## Adjusting the biaxial strain in the (100) plane to reach a target density in TaNbN2 (Imm2)

Using PET-OMAD-S in UPET 0.3.1, I searched for the biaxial strain in the (100) plane at which the density of TaNbN2 (Imm2) equals 12.24 g/cm³, within a tolerance of 0.02 g/cm³. As it stands, we can compute results at -3, -2, -1 and 0 % and at no other settings.

A first run at 0 % gave a value of 11.77 g/cm³. With the result too low, I relied on the fact that stretching a crystal usually lowers its density. That points towards -1 %, which gave 11.92 g/cm³. Drawing a straight line through the last two results, one arrives at about -3.1 %. The closest setting available is -3 %, and it gave 12.24 g/cm³. With this result the target is met within the tolerance, after three runs.